We look for the pressure that gives CdSnO2 (P2_1/m) a lattice parameter c of 7.76 Å, to within 0.01 Å, using PBE in VASP. The setup allows runs at 0, 2, 4 and 8 GPa and at no other settings.

Starting point 0 GPa. Result: 7.89 Å.

So far the value is too high, and pressure usually shortens the lattice parameters. This points to 4 GPa as the next setting. It gives 7.76 Å.

This meets the target of 7.76 Å, so no further runs are needed.